## Which of the crystals with the cubic Laves structure has the transverse speed of sound I want?

The aim is a crystal with a transverse speed of sound of 2.798 km/s, within 0.040 km/s, chosen from 8 crystals with the cubic Laves structure. Candidates are calculated one by one with LDA in SIESTA 5.4.2. From earlier calculations I already know the volume per atom of each candidate:

| candidate | volume per atom (Å³) |
|---|---|
| TiZn2 | 13.9 |
| HfIr2 | 16.0 |
| Au2Pb | 20.4 |
| NaAg2 | 19.4 |
| Li2Y | 21.8 |
| CaLi2 | 25.2 |
| NaCu2 | 14.3 |
| NaAu2 | 19.5 |

I rely on a pattern seen earlier for crystals with the cubic Laves structure: those with a larger volume per atom mostly show a lower transverse speed of sound. To begin, I calculate CaLi2 and obtain a transverse speed of sound of 2.625 km/s. The value falls short, so I look for a smaller volume per atom and pick Li2Y, at 21.8 Å³. Its result is 2.006 km/s. This goes against the rule of thumb: Li2Y takes me further from the target. So the volume per atom is not the whole story, and I keep going. Since the value lies below the target, I choose a crystal with a smaller volume per atom. This is HfIr2 (16.0 Å³), which gives 2.804 km/s. The result lies within the tolerance of the target, which makes this the crystal I wanted.